## A search among crystals that contain bromine for a given volume per atom

The question is which of the 10 crystals that contain bromine reaches a volume per atom of 17.2 Å³ within 0.9 Å³. Each candidate gets its own calculation with PET-OMAD-S in UPET 0.3.1.

Known beforehand is the mean atomic mass of every candidate:

```
candidate           structure  mean atomic mass (u)
Bi2Sb2P3Br3                Cm                  99.4
KBr                 rock salt                  59.5
Ca6P3Br2Cl               P31m                  44.1
Rb2SnI3Br3               Fmm2                 101.1
KBrF4                  I4/mcm                  32.5
RbSnBr3      cubic perovskite                  88.8
Cu3BrCl2               I4/mmm                  56.9
CsSnI2Br               P4/mmm                 117.1
CsSnIBrCl              P4/mmm                  98.8
RbAgBr2                P4/mmm                  88.3
```

Earlier results on crystals that contain bromine give a trend. Where the mean atomic mass is higher, the volume per atom is mostly larger. The choice of candidate follows it.

1. The search starts with RbSnBr3, whose volume per atom is 37.9 Å³.
2. The value is too high. So the next pick is Ca6P3Br2Cl, whose mean atomic mass is lower, at 44.1 u. It gives 28.7 Å³.
3. Since this exceeds the target, the search moves to a lower mean atomic mass. KBrF4 has 32.5 u and gives 17.8 Å³.

This crystal is the one sought. No further candidates need checking.